We look for a crystal among 13 crystals that contain molybdenum with an elastic constant C13 of 30 GPa, to within 6 GPa. Each run covers one candidate, with PET-MAD-S 1.6 in UPET.

Earlier calculations have already provided the volume per atom of every candidate:

<table>
<tr><th>candidate</th><th>structure</th><th>volume per atom (Å³)</th></tr>
<tr><td>TaMoSiC</td><td>R3m</td><td>13.340</td></tr>
<tr><td>TiMo3CN3</td><td>P3m1</td><td>10.068</td></tr>
<tr><td>ZrMoC2</td><td>P4/mmm</td><td>11.550</td></tr>
<tr><td>VMoC2</td><td>R3m</td><td>12.136</td></tr>
<tr><td>Ti3Mo3C2N4</td><td>P-3m1</td><td>10.196</td></tr>
<tr><td>VMoSe5</td><td>I4mm</td><td>35.315</td></tr>
<tr><td>W3MoO12</td><td>P4/mmm</td><td>13.656</td></tr>
<tr><td>NbW4MoC6</td><td>P-6m2</td><td>10.695</td></tr>
<tr><td>V4MoSi3</td><td>I4/mcm</td><td>13.269</td></tr>
<tr><td>MoP</td><td>WC type</td><td>14.421</td></tr>
<tr><td>HfMo5N6</td><td>P-6m2</td><td>10.237</td></tr>
<tr><td>Ti2MoN3</td><td>P-3m1</td><td>9.641</td></tr>
<tr><td>MoSi3C4</td><td>P3m1</td><td>10.943</td></tr>
</table>

Earlier results show that for crystals that contain molybdenum the volume per atom and the elastic constant C13 mostly move in opposite directions: a larger volume per atom, a lower elastic constant C13. The choice follows this rule.

The first calculation, for TiMo3CN3, gives 156 GPa. Since the value is too high, we pick VMoSe5, whose volume per atom is larger at 35.315 Å³. The result is 27 GPa. This crystal fits the target within tolerance, so the search stops here.